# A wanted minimum optical phonon frequency among crystals of space group Pmc2_1 that contain nitrogen

Question: which of 9 crystals of space group Pmc2_1 that contain nitrogen reaches a minimum optical phonon frequency of 122.97 cm⁻¹, within 7.00 cm⁻¹? I answer it one calculation at a time, with PBEsol in VASP 6.6.1.

Known mean nearest-neighbour distances of the candidates, from earlier calculations:

```
candidate  mean nearest-neighbour distance (Å)
B2PN                                    1.6903
GaInN2                                  1.9983
AlBN2                                   1.6569
GaInAsN                                 2.1752
ScAlN2                                  1.9375
In2PN                                   2.2672
ZnInNO                                  2.0312
Ga2PN                                   2.0674
Al2PN                                   2.0252
```

My choice follows earlier results for crystals of space group Pmc2_1 that contain nitrogen, in which the minimum optical phonon frequency is mostly lower where the mean nearest-neighbour distance is larger.

I begin with ZnInNO and get a minimum optical phonon frequency of 69.96 cm⁻¹.

Below target. The next choice is ScAlN2, with a smaller mean nearest-neighbour distance of 1.9375 Å, giving 122.75 cm⁻¹.

So this is the one, and I stop here.